Matching a prescribed bulk modulus within crystals that contain cadmium

Among 11 crystals that contain cadmium, one with a bulk modulus of 53 GPa within 3 GPa is sought. Candidates are calculated one after another using SevenNet-0 in SevenNet 0.13.0.

From earlier calculations, the candidates have the following values of volume per atom.

| candidate | structure | volume per atom (Å³) |
|---|---|---|
| Ba3CdSb2O9 | P-3m1 | 15.034 |
| CdO | rock salt | 13.684 |
| Ba3Mg2CdB3O9F3 | R3 | 14.519 |
| MnCd2NiS4 | P3m1 | 22.142 |
| Cd2GeSnO6 | R3 | 12.706 |
| Cd2SeS | R3m | 28.091 |
| CaZn6CdS8 | P-42m | 22.201 |
| CaZn2CdO4 | Pm | 14.434 |
| Zn2Cd2SeS3 | P3m1 | 23.918 |
| ZnCd2HgS4 | Cm | 24.889 |
| Cd2SeS | R-3m | 22.280 |

Earlier results for crystals that contain cadmium show that those with a larger volume per atom mostly have a lower bulk modulus. This trend guides the choice of candidates.

Calculated first, CaZn6CdS8 has a bulk modulus of 63 GPa. A result above the target calls for a crystal with a larger volume per atom. The next candidate, Zn2Cd2SeS3 (23.918 Å³), gives 57 GPa. Following a straight line through the two most recent results leads to a volume per atom near 25.063 Å³. The next candidate is therefore ZnCd2HgS4, at 24.889 Å³, giving 54 GPa. This crystal thus meets the target of 53 GPa within the tolerance and ends the search after three runs.